**Finding the biaxial strain in the (110) plane that gives ZrTiPb2O6 (P4mm) a desired minimum direct gap**

Using SIESTA with PBEsol, we looked for the biaxial strain in the (110) plane at which ZrTiPb2O6 (P4mm) attains a minimum direct gap of 1.95 eV, accepting results within 0.01 eV. Runs are available at -1.2, 0, +1.2 and +2.4 % and at no other settings.

The first run, at 0 %, gives 2.04 eV. The result is above the target, but from one run the direction to take is unclear. A run at +1.2 % gives 2.11 eV. Following a straight line through the two most recent runs, we expect the target around −1.5 %. At −1.2 %, the nearest available setting, we obtain 1.95 eV. This is close enough to 1.95 eV to satisfy the tolerance, and the search stops at this point.